Strain along [110] under uniaxial stress as a handle on the mean nearest-neighbour distance of GaP (zinc blende)

The question here is which strain along [110] under uniaxial stress brings the mean nearest-neighbour distance of GaP (zinc blende) to 2.3791 Å, with a tolerance of 0.0020 Å. The runs were done with PET-OMat-S in UPET 0.3.1. The set of possible settings is limited to -2, -1, 0, +1 and +2 %.

The search begins with a run at -1 %, which gives 2.3759 Å.
Our value is too low. It is known that stretching a crystal usually moves its atoms apart. Following that, we try 0 % and obtain 2.3843 Å.
Neither -1 % nor 0 % gives a result within the tolerance, although the target of 2.3791 Å lies between them and no setting lies between the two. Of these, -1 % is closest, with 2.3759 Å. Drawing a straight line between the two results, the target would be reached at about -0.6 %.